# Finding the strain along [100] under uniaxial stress that gives Al2GaInN4 (Pm) a chosen electronic permittivity

In this part I wanted to find out at which strain along [100] under uniaxial stress the electronic permittivity of Al2GaInN4 (Pm) reaches 5.63, within 0.01. To answer this I ran calculations with PBEsol in VASP. My calculations are limited to the settings -0.75, 0, +0.75 and +1.5 %.

At −0.75 %, where I began, the value came out as 5.61. The starting setting was already at the limit of the range, and the value was too low, so only one direction was left to search. The run with 0 % gave 5.64. Because this result is within the tolerance of the target, I did not need any further runs. If I interpolate between the runs, exactly 5.63 would be reached at about −0.250 %.